We want the shear strain between [11-20] and [1-100] at which CdTe (P3_121) has a mean nearest-neighbour distance of 2.7741 Å. A tolerance of 0.0003 Å is allowed. The runs use LDA in SIESTA 5.4.2. The available settings are 0, +1.5, +3 and +4.5 %. No other values can be run.

At 0 %, the first run gives 2.8043 Å.

The first run used the setting at one end of the range, and its value came out too high. Only settings on one side remain, so +3 % is next. It gives 2.7750 Å.

That moved toward the target but did not reach it. We continue to +4.5 %, which gives 2.7743 Å.

The result lies within the tolerance, so the search is over.

Table of runs, in the order made:

```
strain (%)  mean nearest-neighbour distance (Å)
0                                        2.8043
3                                        2.7750
4.5                                      2.7743
```